Goal: find the biaxial strain in the (001) plane at which the basal-plane Drude plasma energy of Hf2Au (I4/mmm) reaches 3.919 eV, within 0.010 eV. Calculations with r2SCAN in the unnamed code are used to answer this. Runs can be done at 0, +0.8, +1.6 and +2.4 % only.

Starting point 0 % yields 4.056 eV. With the starting run at the edge of the range and its value too high, all remaining candidates lie on one side. Result for +0.8 %: 4.011 eV.

Fitting a straight line to the last pair of runs points to about +2.44 %. At +2.4 %, the nearest setting on offer, the result is 3.854 eV. Drawing a straight line through the two latest results puts the target at about +1.74 %, so +1.6 % is used as the nearest available setting. Result: 3.914 eV. Close enough to 3.919 eV. Done after four runs.